The aim is to find, among 15 films that contain tellurium, a crystal whose ionisation energy equals 5.729 eV to within 0.040 eV. Candidates are evaluated successively by LDA calculations with VASP 6.6.1. For each candidate, the band gap has been determined in earlier calculations. These values are collected below.

```
candidate           crystal structure    film  band gap (eV)
Hg2TeS(11-20)                     R3m   4.3 Å           1.23
Ga2Te3(010)                        Cc  14.2 Å           0.42
Zn5TeS4(100)                    I-4m2   7.7 Å           1.38
GaInTe2(11-20)                   R-3m   4.2 Å           0.38
Cd2TeSe(11-20)                   P3m1   8.8 Å           1.48
Na2Te(111)               antifluorite  12.3 Å           2.13
CdHgTeS(11-20)                   P3m1   4.3 Å           1.79
MgTe(10-10)                  wurtzite   7.9 Å           2.47
Pt2TeSeS2(010)                     Cm   3.8 Å           0.44
Ag2HgSiTe4(100)                 I-42m  12.4 Å           0.85
Sb4Te5Se(110)                    C2/m  14.2 Å           0.15
Cd5Te4S(11-20)                    R3m   8.9 Å           1.36
SnPbTe2(11-20)                   R-3m   8.9 Å           0.53
AgInTe2(110)                    I-42d   4.5 Å           1.53
Be2Cd2HgTe5(11-20)                R3m   8.6 Å           1.45
```

Among films that contain tellurium, previous calculations indicate that a larger band gap generally accompanies a higher ionisation energy, and the selection is made accordingly.

The search starts with Ag2HgSiTe4(100), which gives 5.562 eV. With the result too low, Hg2TeS(11-20) is selected for its larger band gap (1.23 eV). Its calculated value is 5.362 eV. For Hg2TeS(11-20), the value departed from the target against expectation, so the band gap alone does not determine the outcome. The search proceeds nonetheless. With the result too low, CdHgTeS(11-20) is selected for its larger band gap (1.79 eV). Its calculated value is 5.731 eV. Its result meets the target of 5.729 eV, so this is the crystal that was looked for.